Matching a required density of states near the Fermi level within films that contain titanium

Among 12 films that contain titanium, a density of states near the Fermi level of 0.36 states/eV per atom, within 0.03 states/eV per atom, is sought. Each candidate is calculated in turn with PBE in the unnamed plane-wave code.

Earlier calculations provide the mean nearest-neighbour distance listed below for each candidate.

<table>
<tr><th>candidate</th><th>crystal structure</th><th>film</th><th>mean nearest-neighbour distance (Å)</th></tr>
<tr><td>Ti2AlGa(110)</td><td>Pmmm</td><td>6.9 Å</td><td>2.7634</td></tr>
<tr><td>TiNb4N5(110)</td><td>I4/mmm</td><td>8.8 Å</td><td>2.1384</td></tr>
<tr><td>Ti2AlC(11-20)</td><td>P6_3/mmc</td><td>7.7 Å</td><td>2.2239</td></tr>
<tr><td>ZrTi2TaSi4(010)</td><td>–</td><td>14 Å, Ta at the surface</td><td>2.5183</td></tr>
<tr><td>TiTaC2(11-20)</td><td>R-3m</td><td>7.8 Å</td><td>2.1266</td></tr>
<tr><td>Ti3Pd5(110)</td><td>P4/mmm</td><td>11.7 Å</td><td>2.6240</td></tr>
<tr><td>Ti2AlPt(110)</td><td>–</td><td>8 Å, Pt at the surface</td><td>2.6872</td></tr>
<tr><td>LiTiO2(100)</td><td>I4_1/amd</td><td>10.2 Å</td><td>1.9947</td></tr>
<tr><td>ZrTiSi2Ge2(110)</td><td>F222</td><td>4.4 Å</td><td>2.5661</td></tr>
<tr><td>TiMo(010)</td><td>Cmmm</td><td>16.4 Å</td><td>2.6787</td></tr>
<tr><td>TiMoN2(11-20)</td><td>P6_3/mmc</td><td>7.2 Å</td><td>2.0333</td></tr>
<tr><td>ZrTiInN(11-20)</td><td>P-6m2</td><td>8.0 Å</td><td>2.3062</td></tr>
</table>

Earlier results for films that contain titanium show that a larger mean nearest-neighbour distance mostly goes with a higher density of states near the Fermi level. This guides the choice of candidates. Ti2AlPt(110) is calculated first and gives 1.13 states/eV per atom. This is too high, so the next candidate has a smaller mean nearest-neighbour distance: LiTiO2(100), with 1.9947 Å. It gives 0.38 states/eV per atom. The result is within the tolerance. This crystal is the one sought, found after two runs.